We look among 11 crystals of space group F-43m for one with a density of 6.6 g/cm³, within 0.2 g/cm³. The density is calculated with PBE in CP2K 2026.2, one candidate after another.

For every candidate we already know the mean atomic mass, as given in the following table.

```
candidate	mean atomic mass (u)
AgAu2Sn	155
KNaGeF6	28
CaZrSnPbO6	55
LiMgPdSn	64
ZrHfAlNi	89
TiInAgPd	94
AgPd2Sn	110
MnGaNiPt	95
CaZrHfPbO6	61
BaFePbBiO6	71
Li2GaAu	70
```

Earlier results for crystals of space group F-43m show that those with a higher mean atomic mass mostly have a higher density. We use this to guide the choice among the candidates.

Starting with Li2GaAu, we obtain a density of 7.7 g/cm³.

This is too high, so the next candidate should have a lower mean atomic mass. We take CaZrSnPbO6, with a mean atomic mass of 55 u, and obtain 6.5 g/cm³.

CaZrSnPbO6 meets the target with 6.5 g/cm³, after two runs.